### The change in volume per atom of mercury-doped crystals that contain aluminium compared with a target value

We look for a crystal with a change in volume per atom of 1.30 %, allowing 0.09 %, among 10 mercury-doped crystals that contain aluminium. One candidate at a time is calculated with HSE06 in the unnamed code. Previous calculations provide the distance to the site's neighbours of each candidate. They are listed in the table below.

```
candidate    crystal structure                      defect  mean distance to neighbours (Å)
CaAl2O4                 P2_1/m  Hg-doped, cell of 56 atoms                            2.139
TiAl2                 I4_1/amd  Hg-doped, cell of 24 atoms                            2.846
Al5Mo                     R-3c  Hg-doped, cell of 48 atoms                            2.845
Al3Ni2                   P-3m1  Hg-doped, cell of 30 atoms                            2.741
La2MgZn3Al4              P-4m2  Hg-doped, cell of 30 atoms                            2.689
Al2O3                     Pbcn  Hg-doped, cell of 40 atoms                            2.182
TaAl3                   I4/mmm  Hg-doped, cell of 36 atoms                            2.863
Al2GaCo3                P4/mmm  Hg-doped, cell of 24 atoms                            2.569
AlCu                      C2/m  Hg-doped, cell of 30 atoms                            2.812
AlAgTe2                  I-42d  Hg-doped, cell of 32 atoms                            2.809
```

Earlier data on mercury-doped crystals that contain aluminium show a tendency that helps here. Those with a larger distance to the site's neighbours mostly have a smaller change in volume per atom, and the next candidate is chosen accordingly.

The first candidate is Hg-doped CaAl2O4, with a change in volume per atom of 3.22 %.

The value is too high. A larger distance to the site's neighbours should help, so Hg-doped Al2GaCo3 (2.569 Å) is next. Its result is 2.87 %.

Since the result lies above the target, we turn to a crystal with a larger distance to the site's neighbours. This is Hg-doped TaAl3, at 2.863 Å, and it gives 1.32 %.

The search ends with this crystal, after three runs.